**Finding a crystal with the wanted substitution energy among bromine-doped crystals**

The goal is a substitution energy of 0.594 eV, within 0.100 eV, among 14 bromine-doped crystals. We calculate candidates one by one with PBEsol in VASP 6.6.1. Earlier calculations give the distance to the site's neighbours for every candidate, as the following table shows.

```
candidate     crystal structure                                                              defect  mean distance to neighbours (Å)
KNaI2                      R-3m                                          Br-doped, cell of 28 atoms                           3.2176
ZnSe2                      Pa-3                                          Br-doped, cell of 24 atoms                           2.7190
Bi2Sb2Te3Se3                  –                                   Br-doped, sheet, cell of 20 atoms                           3.2104
MgHgSe2                  P6_3mc                                          Br-doped, cell of 32 atoms                           2.9402
PdPtTe4                   P-3m1                                          Br-doped, cell of 24 atoms                           2.7523
Cd2HgTe2Se                 P3m1                                          Br-doped, cell of 24 atoms                           2.9322
NaLaZr2O6                  Imm2                                          Br-doped, cell of 30 atoms                           2.6025
ScS                   rock salt                                          Br-doped, cell of 32 atoms                           2.7879
LiGaS2                    P-3m1                                          Br-doped, cell of 36 atoms                           2.7315
PtTe                       R-3m  Br-doped, +1% biaxial strain in the (0001) plane, cell of 28 atoms                           2.6213
PdSbSe                    P2_13                                          Br-doped, cell of 24 atoms                           2.7268
AgI                    wurtzite                                          Br-doped, cell of 36 atoms                           2.7018
Mg2HgSeS2                  P3m1                                          Br-doped, cell of 24 atoms                           2.8380
Nb2PC                  P6_3/mmc                                          Br-doped, cell of 32 atoms                           2.6929
```

The choice of candidates follows earlier results for bromine-doped crystals, in which those with a larger distance to the site's neighbours mostly show a lower substitution energy.

Our first calculation, for Br-doped Bi2Sb2Te3Se3, yields -0.367 eV. Too low, so we pick Br-doped MgHgSe2, with a smaller distance to the site's neighbours of 2.9402 Å, and get 0.097 eV. A straight line through the last two results puts the target at a distance to the site's neighbours of about 2.6508 Å. Of the crystals left, Br-doped PtTe comes nearest, with 2.6213 Å. It gives 0.459 eV. The result is too low. Next comes Br-doped NaLaZr2O6, whose distance to the site's neighbours is smaller at 2.6025 Å, and it yields 4.701 eV. After four runs, no remaining candidate has a distance to the site's neighbours between 2.6025 Å and 2.6213 Å, which is where the results and the search rule put the wanted crystal. The closest result comes from Br-doped PtTe, with 0.459 eV.